The search covers 11 crystals that contain lutetium, looking for a maximum zone-centre phonon frequency without LO shift of 296.79 cm⁻¹ give or take 20.00 cm⁻¹. Each candidate is calculated in turn, with MACE-MPA-0 in MACE.

From earlier calculations, the candidates have the following values of bulk modulus.

| candidate | structure | bulk modulus (GPa) |
|---|---|---|
| LuNbO4 | P2_1 | 179.44 |
| LuYO3 | P-3m1 | 157.02 |
| LuYAl2O6 | P4/mmm | 196.75 |
| Lu2ScAlO6 | P-6m2 | 161.84 |
| LuInCu2O4 | P-3m1 | 117.33 |
| LuYBiP | R3m | 66.81 |
| LuS | rock salt | 104.49 |
| LuScZr2O7 | Imma | 163.90 |
| Li2LuMg | Heusler | 32.21 |
| YbLuAl2O6 | P-3m1 | 155.66 |
| Lu2YAlO6 | R32 | 125.58 |

Earlier results for crystals that contain lutetium show that those with a higher bulk modulus mostly have a higher maximum zone-centre phonon frequency without LO shift. This guides the choice here, though the rule is drawn from crystals that contain lutetium only. Starting with Lu2ScAlO6, the result is 782.75 cm⁻¹. Since the value is too high, Li2LuMg is chosen for its lower bulk modulus of 32.21 GPa. Its result is 293.41 cm⁻¹. The crystal matches the target of 296.79 cm⁻¹, so no further crystals need checking.